Tuning the film height of ZrMo2O8 (single layer) by biaxial strain in its plane

The question is which biaxial strain in its plane gives ZrMo2O8 (single layer) a film height of 6.998 Å, allowing a deviation of 0.009 Å. I answer it with the chgnet package, at the CHGNet 0.3.0+D3(BJ) level. Calculations can be done at 0, +0.5, +1 and +2 % and at no other settings.

The first run, at 0 %, gives 7.088 Å. I began at an extreme setting, and the value came out too high. That leaves the settings on a single side, and of these I take +0.5 % next. The result is 7.042 Å. A linear estimate from the last two runs puts the target near +0.98 %. I run at +1 %, the closest available setting, and get 7.000 Å. This result lies close enough to 6.998 Å, and the search ends after three runs.